Selection from crystals that contain niobium on the basis of longitudinal speed of sound

This memo sets out a search among 11 crystals that contain niobium for a longitudinal speed of sound of 5.9 km/s within 0.1 km/s, calculating one candidate at a time with MACE-MPA-0 in MACE.

For guidance, the mean atomic mass of each candidate, already known, is tabulated below.

```
candidate	mean atomic mass (u)
Nb2WMo2 (Fmm2)	112.3
NbNi2Si2 (I4/mmm)	53.3
NbAlPb2O6 (P4/mmm)	63.0
TiTaNbC3 (P3m1)	59.6
TiNbV2Si8 (Pmm2)	38.9
Nb3CoAgMo3 (R3)	91.7
TaNbMo (P3m1)	123.3
Nb2WCN2 (P3m1)	68.3
NbVN (P3m1)	52.6
TaNb3C4 (Pm-3m)	63.5
Nb2Cd3As4 (P-43m)	91.4
```

Among crystals that contain niobium, a higher mean atomic mass has generally gone with a lower longitudinal speed of sound in earlier results, and the search is steered accordingly.

Starting with NbNi2Si2, the longitudinal speed of sound comes out at 6.4 km/s.

Since the value is too high, the search moves to a higher mean atomic mass and takes NbAlPb2O6 (63.0 u), which yields 5.9 km/s.

That matches the target of 5.9 km/s, so this is the crystal being looked for.